Target: a volume per atom of 17.1 Å³, within 0.2 Å³. Candidates: 12 crystals that contain palladium. Method: PBE in VASP 6.6.1, one candidate per run. Each candidate's mean atomic mass is known in advance and listed below.

```
candidate,mean atomic mass (u)
Ga2Pd (I4/mcm),82.0
Ni5Pd (C2/m),66.6
V3Pd5Pb2 (R-3m),109.9
Fe6Pd5Pt (P4/mmm),88.5
MnFeNiPd (Pmmm),69.0
FeCoPdB (I-4),58.0
PdPbO2 (Imma),86.4
PdW3Si3Ge2 (Fmm2),98.6
Pd3Sn (Cu3Au type),109.5
Li4In2CdPd (R3m),59.5
EuPd2Ge2 (P4/nmm),102.0
PdSi (P2_13),67.3
```

For crystals that contain palladium, earlier results show mean atomic mass and volume per atom mostly rising together. A higher mean atomic mass therefore points to a larger volume per atom.

Candidate one is Ni5Pd, at 11.7 Å³.

Below the target. Next is Pd3Sn, whose mean atomic mass is higher at 109.5 u, giving 16.5 Å³.

Too low, so the search moves to a higher mean atomic mass and takes V3Pd5Pb2 (109.9 u), which yields 17.1 Å³.

This is the crystal the search was looking for.